### Which of the crystals that contain scandium has the wanted formation energy

The task is to find a crystal with a formation energy of -3.2876 eV/atom, within 0.1000 eV/atom, among 13 crystals that contain scandium. Calculations run one by one with LDA in VASP.

Table of mean nearest-neighbour distances, one per candidate, from earlier calculations:

```
candidate	structure	mean nearest-neighbour distance (Å)
YSc2N3	P2_1/m	2.233
Sc2AlGaO6	Cm	1.897
MgSc7	P-6m2	3.114
Sc3AlInN5	Imm2	2.154
Ba2ScTaO6	Fm-3m	2.172
ScAlGaN3	P3m1	2.089
LaScNb2O8	C2	1.949
ScAlN2	P-6m2	2.018
ScAlGaN3	Imm2	2.053
Sc2GeSnO7	Cm	1.866
YSc2N3	I4/mmm	2.198
La2ScTa	Pmm2	3.113
LuScTiGeO6	R3	1.975
```

Guide for this search: among crystals that contain scandium, those with a larger mean nearest-neighbour distance mostly have a higher formation energy. This comes from earlier results.

First: La2ScTa. Result: 0.4006 eV/atom.

Too high. So the next pick has a smaller mean nearest-neighbour distance. LaScNb2O8, with 1.949 Å, gives -3.4759 eV/atom.

Linear estimate from the last two results: mean nearest-neighbour distance of about 2.006 Å. Nearest remaining candidate: ScAlN2, 2.018 Å. Result: -1.7516 eV/atom.

That is too high. Next comes a crystal with a smaller mean nearest-neighbour distance: LuScTiGeO6, at 1.975 Å. It gives -3.2748 eV/atom.

This is the crystal that was looked for. The search ends here.